Aim of this series: the biaxial strain in the (110) plane giving BaTiO3 (cubic perovskite) a mean nearest-neighbour distance of 2.109 Å within 0.003 Å, found from runs with PBE in SIESTA. Only the settings -4.5, -3, -1.5 and 0 % were available for runs.

Run 1 was made at -3 % and gave 2.132 Å. Result too high. Because stretching a crystal usually moves its atoms apart, the search moved to -4.5 %, which returned 2.109 Å. The result lay within the tolerance, so the search stopped there.